The task is to locate the biaxial strain in the (10-10) plane for which the minimum direct gap of AlGaIn2O6 (R3) equals 3.090 eV, with a tolerance of 0.030 eV. All runs use HSE03 in the unnamed plane-wave code. The calculations start from structures previously relaxed with PBEsol. Because the runs were restricted to 0, +1.5, +3 and +4.5 %, intermediate settings are not considered here.

A first calculation is made at 0 % and gives 3.764 eV. Because the opening run at the extreme end of the range already produced a value above the target, the search could move in one direction only. At +1.5 % the result was 3.560 eV. From a straight line through the latest two points, the target is expected at about +5.0 %. The next run therefore uses +4.5 %, the closest available setting, and yields 3.086 eV. At +4.5 %, the result of 3.086 eV lies within the tolerance, so the search is complete after three runs.